The target was an elastic constant C11 of 452.69 GPa, within 10.00 GPa, among 11 crystals that contain carbon. Calculations used MACE-MPA-0 in MACE, one candidate at a time. Values of formation energy for all candidates were available from earlier calculations and are tabulated below.

| candidate | structure | formation energy (eV/atom) |
|---|---|---|
| TaNb4CN4 | P3m1 | −0.875 |
| Hf5P4C | R-3m | −1.169 |
| TiTaNbC3 | I4mm | −0.729 |
| Ni3HgC | Pm-3m | 0.131 |
| NbCrC2 | P-6m2 | −0.005 |
| HfTi2C2 | P6_3/mmc | −0.751 |
| Sc2Hf3BC4 | R3m | −0.641 |
| Co8CN | Fm-3m | 0.092 |
| HfTa2CN2 | P-3m1 | −1.203 |
| Si5GeSnC5 | P3m1 | 0.154 |
| Mn3Ga2Fe3C2 | P-4m2 | −0.101 |

Among crystals that contain carbon, a higher formation energy had mostly gone with a lower elastic constant C11 in earlier results. The search used this as a guide, within crystals that contain carbon only. The first candidate was TaNb4CN4, with a calculated elastic constant C11 of 581.50 GPa. The result lay above the target. The next candidate, Mn3Ga2Fe3C2, had a higher formation energy (−0.101 eV/atom) and gave 310.51 GPa. A linear estimate from the last two results placed the target near a formation energy of −0.507 eV/atom. The closest candidate left was Sc2Hf3BC4, at −0.641 eV/atom, which gave 352.46 GPa. Too low. A lower formation energy was sought, and HfTi2C2, at −0.751 eV/atom, gave 377.34 GPa. The search ended without a match. Based on the results so far and the rule that guided the search, the wanted crystal was expected to have a formation energy between −0.875 eV/atom and −0.751 eV/atom, but no untried candidate fell in that range. The closest result was that of HfTi2C2, at 377.34 GPa.